## Searching among crystals of space group I-4m2 that contain silicon for a target formation energy

Among 9 crystals of space group I-4m2 that contain silicon, a crystal is sought with a formation energy of 0.54 eV/atom, within a tolerance of 0.10 eV/atom. The formation energy of each candidate is calculated in turn with LAK, using VASP. The candidates, together with their mean nearest-neighbour distances from earlier calculations, are listed below.

| candidate | mean nearest-neighbour distance (Å) |
|---|---|
| ZrHf2SiO8 | 1.8447 |
| ScNbSi2O8 | 1.7010 |
| Si5Sn | 2.4241 |
| SiSn | 2.7813 |
| Si3Ge5Sn2 | 2.5229 |
| Hf2WSiO8 | 1.8260 |
| HfSi2SnO8 | 1.7062 |
| Si9Sn | 2.3998 |
| GaSi | 2.5942 |

Among crystals of space group I-4m2 that contain silicon, a larger mean nearest-neighbour distance has in earlier results mostly gone together with a higher formation energy. The search draws on this tendency.

For ZrHf2SiO8, the first candidate, the calculation yields −3.52 eV/atom. The result lies below the target. A candidate with a larger mean nearest-neighbour distance is therefore selected, namely SiSn, at 2.7813 Å, and its calculation yields 0.70 eV/atom. To lower the result, the search moves to a smaller mean nearest-neighbour distance, selecting GaSi (2.5942 Å). The value obtained is 0.50 eV/atom. Accordingly, this is the crystal that was looked for, and no further candidates need be examined.